Which of 8 crystals that contain titanium has a density of 7.645 g/cm³, within 0.200 g/cm³? To answer this, the density was calculated for one candidate at a time with PBEsol in GPAW. Below, the candidates are listed together with their mean atomic mass, which is known beforehand.

```json
[
  {"candidate": "TiCrCuS4 (Ima2)", "mean atomic mass (u)": 42},
  {"candidate": "TiTaSi3Ge (C2)", "mean atomic mass (u)": 64},
  {"candidate": "LuScTi2O7 (C2/c)", "mean atomic mass (u)": 39},
  {"candidate": "ZrTi3O8 (Immm)", "mean atomic mass (u)": 30},
  {"candidate": "Zr2HfTiN4 (Cccm)", "mean atomic mass (u)": 58},
  {"candidate": "TiAl5Ir (P4/mmm)", "mean atomic mass (u)": 54},
  {"candidate": "Ti4NbCrN6 (P-3m1)", "mean atomic mass (u)": 35},
  {"candidate": "TiW2N3 (I4/mmm)", "mean atomic mass (u)": 76}
]
```

In earlier results for crystals that contain titanium, a higher mean atomic mass usually came with a higher density. Candidates were selected with this in mind.

The first candidate is TiW2N3, with a calculated density of 12.896 g/cm³.

The value lies above the target. The search therefore moves to TiCrCuS4, whose mean atomic mass of 42 u is lower, and obtains 4.103 g/cm³.

Since the value is below the target, the next choice is Zr2HfTiN4, whose mean atomic mass is higher at 58 u. The result is 8.692 g/cm³.

Joining the last two results by a straight line gives an estimated mean atomic mass of about 54 u, and TiAl5Ir, with 54 u, is the closest candidate left. Its result is 5.526 g/cm³.

At the end of the search, no candidate matched. The results so far, combined with the rule that guided the selection, narrow the expected mean atomic mass to values between 54 u and 58 u. No candidate left untried falls within these bounds. The closest result, 8.692 g/cm³, was obtained for Zr2HfTiN4 over four runs in total.